**Locating a crystal with a given density among crystals that contain cobalt**

The task is to find, among 15 crystals that contain cobalt, one with a density of 5.95 g/cm³ within 0.20 g/cm³. Candidates are calculated one after another using MACE-MPA-0 in MACE 0.3.16. For every candidate, the mean atomic mass is already known and is given in the following table.

| candidate | structure | mean atomic mass (u) |
|---|---|---|
| Mg2Co3Pt3C2 | P-4m2 | 83.5 |
| Co2Pt2SiGe3 | Pm | 94.3 |
| CoAuSn2 | P-3m1 | 123.3 |
| Al2CoNi | Cmcm | 42.9 |
| AlCo2Sb | Pmn2_1 | 66.7 |
| Mn2Co3Pd3 | P-4m2 | 75.7 |
| TiCo | R-3m | 53.4 |
| Co8Si7Ge | R3 | 46.3 |
| MgCo3C | Pm-3m | 42.6 |
| CoRu2 | P-62m | 87.0 |
| NbCo2Cu | P4/mmm | 68.6 |
| Zr3CoPd2Ge3 | Amm2 | 84.8 |
| BaFeCoAs2 | I-4m2 | 80.4 |
| CoNi2RuGe4 | Pm | 71.0 |
| CoRu7 | P4/mmm | 95.8 |

Among crystals that contain cobalt, a higher mean atomic mass has mostly gone with a higher density in earlier results. This helps us decide which candidate to try. First, NbCo2Cu is calculated, giving a density of 8.77 g/cm³. This is too high, so the next candidate should have a lower mean atomic mass: Al2CoNi, with 42.9 u. It gives 6.03 g/cm³. That is within the tolerance, so the search ends here after two runs.